# How the volume per atom of LiHgP (half-Heusler) responds to biaxial strain in the (111) plane

The target is a volume per atom of 19.42 Å³ for LiHgP (half-Heusler), with a tolerance of 0.04 Å³. The setting varied is the biaxial strain in the (111) plane. Each run uses r2SCAN+D3(BJ) in VASP. Only the settings 0, +1, +2 and +3 % were available for the runs.

At +2 %, the calculation yields 19.14 Å³. The result so far is too low. It is known that stretching a crystal usually gives it more volume. The next run therefore uses +3 %. It gives 19.42 Å³. This value meets the target of 19.42 Å³ within the tolerance. The search is complete.